We searched for the biaxial strain in the (001) plane that brought the density of GePb4C3 (P-4m2) to 9.28 g/cm³, within 0.02 g/cm³, using PET-OMAD-S calculations performed with UPET. The grid of settings comprised -3, -1.5, 0, +1.5 and +3 % only.

The first run, at 0 %, gave 9.18 g/cm³. Because stretching a crystal usually lowers its density, and the result up to that point was too low, -1.5 % was chosen next. It gave 9.29 g/cm³. This lay close enough to the target of 9.28 g/cm³, and the search stopped after two runs. Between the runs, interpolation gave about -1.36 % as the setting for exactly 9.28 g/cm³.